This search asks at which pressure the lattice parameter c of NiPtRu2 (P2/m) reaches 4.6494 Å, within 0.0030 Å. optB88-vdW calculations in SIESTA 5.4.2 answer it. For this question, the data set offers runs at 0, 3, 6 and 12 GPa and nowhere else.

The first run, at 0 GPa, gives 4.6667 Å. The value so far is too high. Since pressure usually shortens the lattice parameters, the search moves to 3 GPa, which gives 4.6489 Å.

The result is close enough to the target, and no further run is needed. Between the runs, interpolation reaches exactly 4.6494 Å at roughly 2.92 GPa.